We want to find, among 13 crystals of space group P4/mmm, a crystal whose transverse speed of sound is 3.464 km/s, allowing 0.100 km/s. The transverse speed of sound is calculated for one candidate after another with PET-OMat-S in UPET.

For each candidate the mean nearest-neighbour distance is known from earlier calculations, and the values are as follows.

```json
[
  {"candidate": "RuMo", "mean nearest-neighbour distance (Å)": 2.74},
  {"candidate": "BaGa4Au3", "mean nearest-neighbour distance (Å)": 2.77},
  {"candidate": "Mn2FeNi", "mean nearest-neighbour distance (Å)": 2.48},
  {"candidate": "TiMo3", "mean nearest-neighbour distance (Å)": 2.73},
  {"candidate": "CsBe4P3", "mean nearest-neighbour distance (Å)": 2.37},
  {"candidate": "FeCoNi2", "mean nearest-neighbour distance (Å)": 2.47},
  {"candidate": "TiRh2W", "mean nearest-neighbour distance (Å)": 2.73},
  {"candidate": "TiFe2Mo", "mean nearest-neighbour distance (Å)": 2.53},
  {"candidate": "InPd2Sb", "mean nearest-neighbour distance (Å)": 2.91},
  {"candidate": "Ca2TiCrO6", "mean nearest-neighbour distance (Å)": 2.07},
  {"candidate": "Fe4CoNi5", "mean nearest-neighbour distance (Å)": 2.49},
  {"candidate": "BePbS2", "mean nearest-neighbour distance (Å)": 2.74},
  {"candidate": "NaHgCl2", "mean nearest-neighbour distance (Å)": 2.94}
]
```

Earlier results for crystals of space group P4/mmm show that those with a larger mean nearest-neighbour distance mostly have a lower transverse speed of sound, and this guides the choice.

1. Our first choice is InPd2Sb. The result is 1.169 km/s.
2. That is too low, so we turn to a crystal with a smaller mean nearest-neighbour distance: CsBe4P3, whose mean nearest-neighbour distance is 2.37 Å. It gives 3.475 km/s.

This crystal satisfies the requirement, and we can stop after two runs.